## Which of the crystals of space group Pmn2_1 that contain arsenic reaches the wanted shear modulus?

We search 10 crystals of space group Pmn2_1 that contain arsenic for one with a shear modulus of 62.0 GPa, within 1.0 GPa, and calculate each candidate in turn with PET-OMAD-S in UPET. The table below lists the volume per atom of each candidate from earlier calculations.

| candidate | volume per atom (Å³) |
|---|---|
| Ga2AsP | 21.3 |
| InPt2As | 17.7 |
| In2AsP | 26.8 |
| Al3AsP2 | 21.2 |
| Al2AsP | 21.6 |
| TaNb2VAs2P2 | 15.7 |
| ScVGaAs | 16.1 |
| AlGa2SbAs2 | 24.6 |
| CuAgAs2S2 | 20.7 |
| Ti2AlPt2As | 15.4 |

Earlier results for crystals of space group Pmn2_1 that contain arsenic show that those with a larger volume per atom mostly have a lower shear modulus. We use this to guide the choice. We begin with Al3AsP2 and obtain a shear modulus of 40.3 GPa. We need a higher result, so we take ScVGaAs, with a smaller volume per atom of 16.1 Å³. The calculation gives 57.4 GPa. The result is too low. Next comes Ti2AlPt2As, whose volume per atom is smaller at 15.4 Å³, and it yields 62.4 GPa. That makes this crystal the one we want, and we stop here.